This section seeks the strain along [100] under uniaxial stress that brings the mean nearest-neighbour distance of Mg2NiO3 (Immm) to 2.072 Å, within 0.001 Å. The calculations are done with PBE0-1/3 in the unnamed code. Within this work, runs are possible at -1.5, -1, -0.5 and 0 % and at no other settings.

The first run, at 0 %, gives 2.084 Å. It is known that stretching a crystal usually moves its atoms apart. With the present value too high, the next run therefore uses -1 %, which yields 2.077 Å. From a straight line through the last two points, about -1.71 % should reach the target. Running at the nearest setting, -1.5 %, gives 2.072 Å. Here the tolerance is met, and the search stops after three runs in total.